### Which of the crystals of space group Cm has the wanted transverse speed of sound

The question is which of these 10 crystals of space group Cm has a transverse speed of sound of 2.30 km/s, within 0.08 km/s. The transverse speed of sound is calculated with PBEsol in the unnamed code, one candidate at a time.

Here is the mean nearest-neighbour distance of each candidate, taken from earlier calculations:

| candidate | mean nearest-neighbour distance (Å) |
|---|---|
| Li3AlGa2O6 | 1.7966 |
| AlIn2AsP2 | 2.4439 |
| ThZrTiO6 | 1.9934 |
| ZnCdO2 | 2.0184 |
| Si2GeSn3N8 | 1.9151 |
| GaIn2AsP2 | 2.4418 |
| SiGe2Sn3N8 | 1.9625 |
| AlGaInSb3 | 2.6771 |
| Li3Al2GaO6 | 1.7822 |
| In2BAsP2 | 2.1976 |

Among crystals of space group Cm, a larger mean nearest-neighbour distance has mostly gone with a lower transverse speed of sound in earlier results, so the next candidate is chosen accordingly. I started with AlIn2AsP2 and got a transverse speed of sound of 2.77 km/s. That is too high, so the next pick has a larger mean nearest-neighbour distance: AlGaInSb3, with 2.6771 Å. It gives 2.26 km/s. The value is acceptably close to 2.30 km/s, which makes this crystal the answer.